**The mean nearest-neighbour distance of AlGaO3 (R3c) as a function of the biaxial strain in the (10-10) plane**

Calculations with UPET 0.3.1, using PET-OMAD-S, are employed to determine the biaxial strain in the (10-10) plane at which the mean nearest-neighbour distance of AlGaO3 (R3c) equals 1.890 Å to within 0.001 Å. Calculations are, however, available only at -1.5, -0.75, 0, +0.75 and +1.5 %, so the answer must be drawn from these settings alone.

Starting at −1.5 %, one obtains 1.869 Å.

Because stretching a crystal usually moves its atoms apart, a value that is too low indicates which side of the range to explore. The next run, at −0.75 %, yields 1.878 Å.

Taking the last two results to lie on a straight line gives an estimate of about +0.25 %, and the run is made at the nearest available setting, 0 %. It gives 1.886 Å.

The direction was correct and the distance insufficient. A run at +1.5 %, further along, gives 1.894 Å.

Drawing a straight line through the two most recent results, one expects the target at roughly +0.75 %. At +0.75 %, the nearest available setting, the value is 1.890 Å.

The result lies within the tolerance, so no further runs are needed.